To find a crystal with a volume per atom of 15.3 Å³ (tolerance 0.5 Å³) among 9 crystals that contain aluminium, we calculated candidates individually with MACE-MPA-0 in MACE 0.3.16.

For every candidate, the mean atomic mass is available beforehand, as listed below.

\begin{tabular}{lrr}
\hline
candidate & structure & mean atomic mass (u) \\
\hline
LaAl2BiO6 & P4/nbm & 50 \\
Al2CoPtMo12 & Fm-3 & 91 \\
TiTa2Al9 & Fmmm & 54 \\
AlGa2InP4 & Cm & 51 \\
LuScAl2O6 & P-3m1 & 37 \\
Al2Ga3SbAs3N3 & P31m & 54 \\
ScAlO3 & cubic perovskite & 24 \\
Al2Co & I4/mmm & 38 \\
Al5As4P & Imm2 & 47 \\
\hline
\end{tabular}

Guided by earlier results for crystals that contain aluminium, candidates were chosen on the basis that a higher mean atomic mass mostly goes with a larger volume per atom among them.

With LuScAl2O6 as the first candidate, the volume per atom is 11.0 Å³. With the value below the target, we turned to TiTa2Al9, whose mean atomic mass is higher at 54 u, giving 15.4 Å³. Accordingly, this is the crystal being sought, found after two runs.